A crystal of required density, sought among crystals that contain tellurium

Among 13 crystals that contain tellurium, one is sought whose density lies within 0.09 g/cm³ of 5.46 g/cm³. The density is obtained candidate by candidate from PBEsol calculations in VASP 6.6.1.

The following table gives the known mean atomic mass of every candidate.

```
candidate	structure	mean atomic mass (u)
LaCuTeS	P2_1/c	91
InTe	NiAs type	121
ZnHg2Te3	P3m1	142
ZnBe2CdTe4	Cm	88
Ca4Zr3HfTe12	P-1	107
LiIn3P2Te2	P-4m2	84
Sc2Te3	C2/c	95
TaCu3Te3Se	R3m	104
ZnCdTe2	Pmn2_1	108
CrCuTe2	P-4m2	93
Zn5TeSe4	Imm2	77
Li8Te3O	Pm-3m	38
Sn2Sb2Te5	P-1	124
```

Among crystals that contain tellurium, a higher mean atomic mass has mostly gone with a higher density in earlier results, and the choice is guided by this. Starting with ZnCdTe2, one obtains 5.81 g/cm³. The result exceeds the target. The next candidate is therefore Sc2Te3, whose mean atomic mass is lower at 95 u, and it yields 6.21 g/cm³. The value for Sc2Te3 departs from the target rather than approaching it, so the mean atomic mass is only a partial guide. With the result above the target, Zn5TeSe4 follows, having a mean atomic mass of 77 u, which is lower. Its result is 5.46 g/cm³. With the target of 5.46 g/cm³ met within the tolerance, the search ends here, after three runs, with this crystal.